# Selecting by shear modulus among crystals that contain tungsten

My question here is which of 12 crystals that contain tungsten reaches a shear modulus of 17.35 GPa, with a tolerance of 3.00 GPa. I answered it by calculating candidates one after another with SevenNet-0 in SevenNet. Earlier calculations provide the formation energy of every candidate, and I collect them here.

```json
[
  {"candidate": "WMo", "structure": "CsCl type", "formation energy (eV/atom)": -0.03},
  {"candidate": "W2MoSi3Ge3", "structure": "Cm", "formation energy (eV/atom)": -0.25},
  {"candidate": "TaW3Mo3", "structure": "Cm", "formation energy (eV/atom)": -0.12},
  {"candidate": "TiWB3", "structure": "Cmcm", "formation energy (eV/atom)": -0.68},
  {"candidate": "VWC2", "structure": "P-6m2", "formation energy (eV/atom)": -0.27},
  {"candidate": "TaNbW4", "structure": "F-43m", "formation energy (eV/atom)": -0.13},
  {"candidate": "Hf2V2WMo", "structure": "C2/m", "formation energy (eV/atom)": -0.18},
  {"candidate": "TaNbW2", "structure": "Heusler", "formation energy (eV/atom)": -0.17},
  {"candidate": "ZrWN", "structure": "P3m1", "formation energy (eV/atom)": -0.65},
  {"candidate": "W3Mo2Si10", "structure": "C2/m", "formation energy (eV/atom)": -0.48},
  {"candidate": "HfTi2WC4", "structure": "C2/m", "formation energy (eV/atom)": -0.73},
  {"candidate": "TaNbWP3", "structure": "Amm2", "formation energy (eV/atom)": -0.77}
]
```

Among crystals that contain tungsten, a higher formation energy has mostly gone together with a lower shear modulus in earlier results, and I let this guide my choice.

1. For TaNbW2, the first candidate, I obtain 29.72 GPa.
2. Too high. The next choice is therefore WMo, with a higher formation energy of -0.03 eV/atom. Its result is 16.44 GPa.

This is the crystal I was looking for, so the search ends here, after two runs.